For SrHf2SnO6 (P4/mmm), the mean nearest-neighbour distance depends on the pressure. Runs with PET-OMAD-S in UPET 0.3.1 find the pressure that gives 2.199 Å, within 0.001 Å. Calculations can be done at 0, 2, 4 and 6 GPa and at no other setting.

Run 1 is at 0 GPa. It gives 2.215 Å. Result so far: too high. From physics, pressure usually brings the atoms closer together. The search therefore continues with 4 GPa, which gives 2.198 Å. This is close enough. The search stops.